The task is to locate the biaxial strain in the (001) plane at which Si3Ge2C3 (Cmm2) reaches a strain normal to the plane of -0.81 %, with a tolerance of 0.10 %. Calculations were done with PET-MAD-S 1.6 in UPET. Runs are available only at -1.5, -0.75, +0.75 and +1.5 %.

Run 1 was made at +0.75 % and gave -0.56 %. The value so far is too high. Since a crystal that is stretched in a plane usually gets thinner across it, the next run moves to +1.5 %, which gives -1.11 %. No available setting meets the target. Neighbours +0.75 % and +1.5 % bracket -0.81 %, yet both miss the tolerance. Closest: +0.75 %, at -0.56 %. Linear interpolation puts the target at about +1.09 %.